Worked exercise: using r2SCAN in the unnamed plane-wave code, determine the share of Zr replaced by Ti for which the density of ZrO2 (P4_2/nmc) equals 5.625 g/cm³ to within 0.080 g/cm³. It should be borne in mind that the computations are limited to 0, 25, 50, 75 and 100 %.

A first calculation at 100 % yields 4.495 g/cm³. With the first run made at a limit of the range and its value too low, settings on only one side are left for consideration. 50 % is selected next. The result is 5.226 g/cm³. Drawing a straight line through the two most recent results, we expect the target near 23 %. We therefore run at 25 %, the closest setting to hand, and obtain 5.614 g/cm³. The value is now close enough to 5.625 g/cm³, and no further runs are needed.